# Search among crystals that contain indium for a given maximum zone-centre phonon frequency without LO shift

Among 13 crystals that contain indium, one with a maximum zone-centre phonon frequency without LO shift of 1533.6 cm⁻¹, within 20.0 cm⁻¹, is to be found. Candidates are calculated one at a time with PET-OMat-S in UPET 0.3.1. Earlier calculations give the following values of mean nearest-neighbour distance for the candidates.

| candidate | structure | mean nearest-neighbour distance (Å) |
|---|---|---|
| In5AsP4 | R3m | 2.59 |
| AlInSbN | R3m | 2.17 |
| GaIn3Sb2AsP | Pm | 2.60 |
| In6Bi2Sb3P | Cm | 2.79 |
| Sc3AlInN5 | R3m | 2.22 |
| Zr3Hf2In | P-6m2 | 3.14 |
| GaInO3 | P6_3/mmc | 2.02 |
| BaAl2In2 | Imm2 | 2.97 |
| Sc2InBN4 | P2/m | 1.77 |
| La2Sc2InN5 | C2/m | 2.33 |
| AlIn2BAs4 | P3m1 | 2.42 |
| In4Sb2AsP | P1 | 2.68 |
| YAlInN3 | Amm2 | 2.16 |

Previous results for crystals that contain indium indicate that a larger mean nearest-neighbour distance mostly comes with a lower maximum zone-centre phonon frequency without LO shift. Candidates were chosen with this in mind.

The first candidate is BaAl2In2, with a maximum zone-centre phonon frequency without LO shift of 260.4 cm⁻¹.

To bring the result up, Sc2InBN4 is calculated next, with a smaller mean nearest-neighbour distance of 1.77 Å. It gives 1535.7 cm⁻¹.

This crystal matches the target, so the search is stopped. Total: two runs.